# Dependence of the volume per atom of Ru (hcp) on pressure

The question was at which pressure the volume per atom of Ru (hcp) comes to 13.44 Å³, within 0.01 Å³. We answered it with EAM calculations in LAMMPS. No setting other than 0, 2, 4 and 6 GPa is accessible to the calculations.

We started at 0 GPa and obtained 13.58 Å³. So far the result is too high. It is known that pressure lowers the volume per atom. The search therefore moves to 2 GPa. There the value is 13.51 Å³.

Drawing a straight line through the last two results gives about 4.0 GPa for the target. The closest setting available, 4 GPa, gave 13.47 Å³. A linear estimate from the last two runs places the target near 5.5 GPa. We used the nearest available setting, 6 GPa, and obtained 13.44 Å³. The run at 6 GPa gave 13.44 Å³, which meets the target of 13.44 Å³. The search took four runs.